Finding the biaxial strain in the (0001) plane that gives GaAlP2 (P3m1) a wanted in-plane stress

For GaAlP2 (P3m1), we look for the biaxial strain in the (0001) plane that brings the in-plane stress to 3.65 GPa, within 0.40 GPa. Each setting is calculated with PBE, using VASP. Only the following settings can be run: -2, -1, +1 and +2 %.

A first calculation at -2 % gives -3.99 GPa. Current value: too low. Because more stretching needs more tensile stress, the search moves toward -1 %. Result: -1.93 GPa.

From the last two results, a straight line meets the target at roughly +1.7 %. The run at +2 %, the closest available, gives 3.46 GPa. Since this lies within the tolerance, the setting is accepted and the search ends.